The biaxial strain in the (0001) plane at which ZnO (wurtzite) reaches a chosen strain normal to the plane

At which biaxial strain in the (0001) plane does the strain normal to the plane of ZnO (wurtzite) reach -1.4 %, within 0.1 %? Calculations with MACE-MPA-0 in MACE answer this. We are restricted to runs at -1.5, -0.75, +0.75 and +1.5 %.

Starting at -0.75 %, we obtain 0.7 %. The value so far is too high. Since a crystal that is stretched in a plane usually gets thinner across it, the next setting to try is +1.5 %, which gives -1.4 %. The search is therefore complete after two runs, with the result within the tolerance.